### Which of the crystals that contain barium has the wanted band gap

The task is to find, among 9 crystals that contain barium, a crystal whose band gap is 3.49 eV within 0.10 eV. Calculations with PBEsol in PySCF treat one candidate after another. The structures used here had first been relaxed with HSE06.

Each candidate's mean atomic mass is already available, as listed here.

```
candidate         structure  mean atomic mass (u)
BaZrO3     cubic perovskite                  55.3
BaAgP              P6_3/mmc                  92.1
BaAl2O4              P6_322                  36.5
Ba2ZrTiO6              P4mm                  51.0
BaAlGaO4               P6_3                  42.6
BaTiO3                  R3m                  46.6
BaGa2O4              P6_322                  48.7
Ba2HfSe4             I4/mmm                 109.9
BaTaNO2                P4mm                  72.9
```

Earlier results for crystals that contain barium show that those with a higher mean atomic mass mostly have a smaller band gap. This guides the choice among the candidates. The first candidate is Ba2ZrTiO6, with a band gap of 2.32 eV. Since the value falls short of the target, BaAl2O4 follows, with a lower mean atomic mass of 36.5 u. It yields 3.93 eV. Based on a straight line through the last two values, the target lies at a mean atomic mass of approximately 40.5 u. The closest candidate not yet calculated is BaAlGaO4, at 42.6 u, and its result is 3.51 eV. With a value this close to the target of 3.49 eV, this crystal is the answer, found after three runs.